The task: find the biaxial strain in the (001) plane at which Sr4P2O (I4/mmm) has a minimum direct gap of 1.14 eV, to within 0.04 eV. We compute with PBE+D3 in CP2K 2026.2. Only 0, +1.5, +3 and +4.5 % are available as settings for the runs.

The first run, at +4.5 %, gives 1.05 eV. We start at the end of the available settings, and the value comes out too low. The remaining settings all lie on one side, so we take +1.5 % next and find 1.33 eV. The last two runs, joined by a straight line, reach the target near +3.5 %. The run at +3 %, the nearest setting, returns 1.26 eV. No available setting meets the tolerance. The neighbours +3 % and +4.5 % bracket the target 1.14 eV, and +4.5 % comes closest with 1.05 eV. Linear interpolation between them puts the target at about +3.9 %.